The target is a volume per atom of 21.89 Å³ (within 0.04 Å³) for CaZn2 (P6/mmm). Calculations with MACE-MPA-0 in MACE 0.3.16 locate the required biaxial strain in the (0001) plane. Within this study, simulations are restricted to -2, -1, 0, +1 and +2 %.

The first run, at +1 %, gives 22.29 Å³.

Because stretching a crystal usually gives it more volume, a result that is too high points to -1 % as the next setting. This run gives 21.86 Å³.

Since this matches the target of 21.89 Å³ within the tolerance, no further runs are needed.

By interpolation, a value of exactly 21.89 Å³ lies at about -0.86 %.